# Selecting one of the crystals that contain aluminium by its volume per atom

The problem is to find which of 14 crystals that contain aluminium has a volume per atom of 24.9 Å³, within 0.7 Å³. The volume per atom is calculated with PBEsol in VASP 6.6.1, for one candidate at a time. We have at our disposal the mean atomic mass of each candidate, listed in the table below.

| candidate | mean atomic mass (u) |
|---|---|
| MnAlPt2 (Heusler) | 118 |
| AlGa2N3 (Immm) | 35 |
| AlAgSiTe3Se (P1) | 89 |
| AlSbP2 (P-4m2) | 53 |
| AlIn3P2N2 (P3m1) | 58 |
| Ti5NbAl2C4 (P3m1) | 36 |
| AlIn3P4 (I2_12_12_1) | 62 |
| Al2InSb3 (Cm) | 89 |
| Nb6AlBi (Pm-3) | 99 |
| Al3InN4 (P-43m) | 31 |
| Al3GaB2Sb6 (P31m) | 75 |
| LaScAlN3 (P3m1) | 42 |
| MgAl4CuO8 (F-43m) | 23 |
| AlIn3Sb3N (R3m) | 94 |

Since earlier results for crystals that contain aluminium show that a higher mean atomic mass mostly accompanies a larger volume per atom, we let the mean atomic mass guide the choice.

1. The first calculation, for AlIn3P4, yields a volume per atom of 24.0 Å³.
2. The result falls short of the target. We therefore turn to Al3GaB2Sb6, whose mean atomic mass is higher at 75 u, and obtain 25.0 Å³.

This meets the requirement, and the search is complete after two runs.